**Target volume per atom of VAl3 (I4/mmm): scan over biaxial strain in the (001) plane**

The task was to find the biaxial strain in the (001) plane at which the volume per atom of VAl3 (I4/mmm) reached 15.3 Å³, within 0.1 Å³. This was answered with calculations using PBEsol in VASP 6.6.1. Only the settings 0, +1.2, +2.4 and +3.6 % were accessible to the calculations.

The search began with a run at 0 % and a result of 14.4 Å³. So far the value had been too low. It is established that stretching a crystal usually gives it more volume, so +2.4 % was chosen for the next run, and it gave 15.0 Å³.

The last two runs, joined by a straight line, pointed to about +3.6 %. The next run was therefore made at +3.6 %, the nearest available setting, and gave 15.3 Å³. With this result inside the tolerance, the search was complete after three runs.